Finding the pressure at which FeNi3Si2 (P-3m1) reaches a chosen density

The question is at which pressure the density of FeNi3Si2 (P-3m1) reaches 7.373 g/cm³, to within 0.020 g/cm³. We answer it by calculation with PBE in VASP. We should keep in mind that runs can only be made at the following settings: 0, 3, 6 and 12 GPa.

A first run at 0 GPa yields 7.276 g/cm³.

The value so far is too low. Since pressure raises the density, the next setting should lie on the side this indicates, and so we take 3 GPa, which gives 7.385 g/cm³.

That lies within the tolerance of the target, so the search ends here.